For AlCoCu (Pm), the aim is a lattice parameter c of 6.38 Å, within 0.01 Å, and the quantity to be varied is the pressure. The calculations were carried out at the SevenNet-l3i5 level in SevenNet. Calculations are, however, available only at 0, 2.5, 5 and 7.5 GPa, so the answer must be drawn from these settings alone.

Starting at 0 GPa, one obtains 6.44 Å. Because pressure usually shortens the lattice parameters, a value that is too high indicates which side of the range to explore. The next run, at 2.5 GPa, yields 6.41 Å. Drawing a straight line through the two most recent results, one expects the target at roughly 5.0 GPa. At 5 GPa, the nearest available setting, the value is 6.38 Å. This agrees with the target of 6.38 Å to within the tolerance, and the search ends after three runs.